What we set out to find was the strain along [1-100] under uniaxial stress that brought the minimum direct gap of Al6GaP7 (R3m) to 1.81 eV within 0.02 eV, using PBEsol calculations in VASP. Only the settings 0, +1, +2 and +3 % are admissible for the calculations.

We opened with a run at +1 %. It returned 2.03 eV.

That was too high, and from one run we could not tell which way to move, so we ran a second one at 0 %. It gave 2.12 eV.

Going by a straight line through the two latest results, the target sat at roughly +3.4 %. The closest setting on offer was +3 %, which came out at 1.81 eV.

That fell inside the tolerance, and we were done after three runs.